In this search, the setting that changes is the biaxial strain in the (001) plane, and the goal is an in-plane stress of -1.51 GPa for Ta3NbO10 (Amm2), within 0.30 GPa. All runs use PBEsol in VASP. Only the following settings can be computed: -1.6, -0.8, +0.8 and +1.6 %.

At -1.6 %, the starting point, the result is -2.64 GPa. It is known that more stretching needs more tensile stress. Because the result obtained so far is too low, the next run uses -0.8 %, and it yields -1.32 GPa. The target of -1.51 GPa has now been reached closely enough, and the search finishes after two runs.